The volume per atom of ZrHf2SnO8 (P1) as a function of strain along [001] under uniaxial stress: work so far

At which strain along [001] under uniaxial stress does ZrHf2SnO8 (P1) reach a volume per atom of 11.880 Å³, within 0.006 Å³? We settle this with vdW-DF-C09 calculations done in SIESTA 5.4.2. The setup allows runs at 0, +0.8, +1.6 and +2.4 % only, and nothing in between.

A first run at +1.6 % yields 11.840 Å³. Our current value was too low. Physics helps here: stretching a crystal usually gives it more volume. That fixes the side of the next setting, +2.4 %, and the run there gave 11.883 Å³. That meets the target of 11.880 Å³ within the tolerance, which ends the search after two runs.